### Maximum atomic spin moment target across crystals that contain nickel

Which of 11 crystals that contain nickel has a maximum atomic spin moment of 2.00 μB, within 0.09 μB? Candidates are calculated one by one with revPBE in FLEUR. All structures were relaxed with PBE before these calculations. Earlier calculations supply density of states near the Fermi level for all candidates, listed below.

\begin{tabular}{lr}
\hline
candidate & DOS within 0.2 eV of the Fermi level (states/eV per atom) \\
\hline
CoNiPt2 (Pmmm) & 1.159 \\
FeNiPdPt (Cmmm) & 1.004 \\
Co2NiPt (I4/mmm) & 1.093 \\
NiPdPt2 (Pmmm) & 1.516 \\
FeNiPt2 (Pmmm) & 1.037 \\
MnCo2Ni (I4/mmm) & 1.394 \\
CoNiPd2 (Cmmm) & 1.422 \\
MnAlNi6 (P4/mmm) & 0.849 \\
Ni3Pt (Cu3Au type) & 1.587 \\
FeNi (P3m1) & 0.907 \\
Fe3NiPdPt (Pmm2) & 0.586 \\
\hline
\end{tabular}

Guide for the selection: in earlier results for crystals that contain nickel, densities of states near the Fermi level and maximum atomic spin moments mostly move in opposite directions.

The first crystal calculated is MnCo2Ni, with a maximum atomic spin moment of 2.98 μB. This is too high, so a crystal with a higher density of states near the Fermi level comes next: NiPdPt2, whose density of states near the Fermi level is 1.516 states/eV per atom. It gives 0.87 μB. The last two points, joined by a straight line, reach the target at density of states near the Fermi level ≈ 1.451 states/eV per atom. Next CoNiPd2 (1.422 states/eV per atom): 2.03 μB. Match found after three runs: this is the crystal that was sought.